To find the biaxial strain in its plane that gives BN (single layer) an electron affinity of 1.333 eV (within 0.009 eV), I ran a series of PBE calculations in GPAW 26.7.0. The set of settings is fixed at -1.5, -0.75, 0, +0.75 and +1.5 %, and runs outside that set are not possible.

The first calculation is at 0 % and yields 1.157 eV.

The value is below the target. With only one point the direction is unknown, so I tried −0.75 % next, which gives 1.147 eV.

Since the value moved away from the target, the next run is at +1.5 %, in the opposite direction. It gives 1.331 eV.

That counts as a match for the target, and the search is finished after three runs.

To keep track, this table collects each run mentioned above in chronological order.

| strain (%) | electron affinity (eV) |
|---|---|
| 0 | 1.157 |
| −0.75 | 1.147 |
| 1.5 | 1.331 |